## Adjusting biaxial strain in the (0001) plane to reach a target density for In2Se2S (P-3m1)

To identify the biaxial strain in the (0001) plane giving a density of 5.74 g/cm³ (tolerance 0.01 g/cm³) for In2Se2S (P-3m1), we performed LDA calculations in CP2K 2026.2 at several settings. Runs are available at -2, -1, 0, +1 and +2 % and at no other settings.

The first run, at 0 %, gives 5.86 g/cm³. The current value is too high. As stretching a crystal usually lowers its density, the appropriate next setting is +1 %, and this yields 5.80 g/cm³.

The last two values, joined by a straight line, point to about +2.0 %. Since +2 % is the closest available setting, it was used next and gives 5.73 g/cm³. With the target of 5.74 g/cm³ now matched within the tolerance, the search ends after three runs.